The task is to find, among 11 crystals of space group Imm2, a crystal with a band gap of 0.676 eV, to within 0.100 eV. Each candidate is calculated separately with TASK in VASP. The crystal structures were relaxed beforehand with r2SCAN, a different method from the one used for these values. Each candidate comes with a known mean atomic mass, as listed here.

```
candidate       mean atomic mass (u)
ZnCdHgS3                        79.1
Ga2S3                           47.1
Cu2SnTe3                       104.8
NaLi2Lu3Rh3Sb3                 103.0
ZnCdHgTe3                      126.9
Al2Se2S                         48.8
Ga2InSb3                       103.3
Ga2Se2S                         65.9
ZnCdHgSe3                      102.5
In2Se2S                         83.9
GaIn4Bi2P3                     104.0
```

Among crystals of space group Imm2, a higher mean atomic mass has mostly gone with a smaller band gap in earlier results. This helps us decide which candidate to try. The search opens with GaIn4Bi2P3, whose band gap turns out to be 0.000 eV. We are below the target, so the next crystal should have a lower mean atomic mass. In2Se2S fits, with 83.9 u, and gives 1.982 eV. A straight line through the last two results puts the target at a mean atomic mass of about 97.1 u. Of the crystals left, ZnCdHgSe3 comes nearest, with 102.5 u. It gives 1.207 eV. That is too high, so next we pick a crystal with a higher mean atomic mass: Ga2InSb3, at 103.3 u. It gives 0.462 eV. That is too low, so next we pick a crystal with a lower mean atomic mass: NaLi2Lu3Rh3Sb3, at 103.0 u. It gives 0.810 eV. The search ends here without a match. Judging by the results so far and the rule that guided the search, the wanted crystal should have a mean atomic mass between 103.0 u and 103.3 u. None of the untried candidates falls in that range. The closest result came from NaLi2Lu3Rh3Sb3, at 0.810 eV.